The task is to find the strain along [1-100] under uniaxial stress at which Al4TeSe2S (P3m1) has a transverse strain of -0.19 %, to within 0.03 %. Each run uses PBE+D3(BJ) in VASP 6.6.1. Runs can only be done at -1.6, -0.8, +0.8 and +1.6 %. Nothing in between is available.

At -0.8 %, the first calculation yields 0.18 %. The value so far is too high. Since a crystal that is stretched in one direction usually shrinks across it, the next run moves to +0.8 %, which gives -0.18 %. This meets the tolerance, which ends the search after two runs.